At which biaxial strain in the (111) plane does the density of ZnS (zinc blende) reach 4.295 g/cm³, within 0.006 g/cm³? Calculations with LDA in CP2K 2026.2 can answer this. Runs were possible at a fixed set of settings only. These were -1, -0.5, 0, +0.5 and +1 %.

We start at -1 %. The result is 4.383 g/cm³.
The current value is too high. Here the physics helps, since stretching a crystal usually lowers its density. The next setting is therefore 0 %. It gives 4.325 g/cm³.
A linear estimate puts the target at roughly +0.52 %. We try +0.5 %, the nearest setting, and get 4.296 g/cm³.
That meets the target of 4.295 g/cm³, so the search is over.